**Finding the pressure at which ZnTe (wurtzite) reaches a target maximum zone-centre phonon frequency without LO shift**

The question here is at which pressure the maximum zone-centre phonon frequency without LO shift of ZnTe (wurtzite) reaches 208.7 cm⁻¹, within 2.0 cm⁻¹. Calculations with PBEsol in Quantum ESPRESSO are used to answer it. Only the settings 0, 2, 4 and 6 GPa were available for the runs.

Starting at 0 GPa, the calculation gives 186.9 cm⁻¹.

Because the opening run already used the outermost setting and came out too low, the search could move in one direction only. The next run used 4 GPa, with the result 208.3 cm⁻¹. This is within the tolerance, so the search ends here.